### Adjusting share of S replaced by Se to reach a chosen electron affinity in TiS2 (single layer)

Goal: an electron affinity of 5.57 eV (within 0.02 eV) for TiS2 (single layer), to be reached by adjusting the share of S replaced by Se. All runs used PBE in CP2K 2026.2. We could run the calculations at 0, 25, 50 and 100 %, and at no other settings.

The series began at 50 %, with a result of 5.73 eV. Too high. With only one point the direction was not known, so a second run followed at 25 %, giving 5.84 eV. From a straight line through the last two points, the target lay at about 86 %. At 100 %, the nearest available setting, the result was 5.57 eV. The search ended here, since the result was inside the tolerance. Total: three runs.